Which of 9 crystals that contain aluminium has a minimum direct gap of 3.727 eV, within 0.200 eV? We calculate the minimum direct gap with HSE03 in VASP, one candidate at a time. Before these calculations, all structures were relaxed with a different method, PBEsol.

Each candidate is listed with its mean atomic mass, which is known beforehand.

```
candidate  structure  mean atomic mass (u)
AlGaInSb3       P3m1                 96.13
AlInSbP         P3m1                 73.63
LuSc2AlO6      P-6m2                 38.79
YAl2InN4        P3m1                 39.21
YAl3O6           R-3                 26.58
AlIn2N3         P3m1                 49.77
AlIn2N3        P-3m1                 49.77
LaAlO3          P3m1                 42.78
NbAlO4          Pnc2                 30.65
```

The choice is guided by earlier results for crystals that contain aluminium, in which a higher mean atomic mass mostly goes with a smaller minimum direct gap. The search begins with YAl2InN4, for which the minimum direct gap is 2.207 eV. The value is too low. YAl3O6, whose mean atomic mass is lower at 26.58 u, comes next and gives 6.481 eV. The result lies above the target, so we pick LuSc2AlO6, whose mean atomic mass of 38.79 u is higher. Its result is 5.010 eV. After three runs, we stop the search without having found the crystal we were looking for. The rule we followed, together with the values obtained so far, places the wanted mean atomic mass between 38.79 u and 39.21 u. No candidate left on the list lies in that interval. The nearest value we obtained was 5.010 eV, for LuSc2AlO6.